## Tuning the minimum direct gap of Sc3InN4 (I4/mmm) by thickness of a film with (100) faces

This memo records a search for the thickness of a film with (100) faces at which Sc3InN4 (I4/mmm) reaches a minimum direct gap of 1.29 eV, give or take 0.01 eV. All runs use PBEsol in Quantum ESPRESSO 7.5. For this check, calculations are possible at 4.5, 6.8, 9 and 11.3 Å only, and I cannot add intermediate settings.

The first run, at 9 Å, gives 1.26 eV.

The result lies below the target. To see which way the value moves, I made a second run at 6.8 Å. It comes out at 1.29 eV. This is close enough to the target of 1.29 eV, and the search ends after two runs.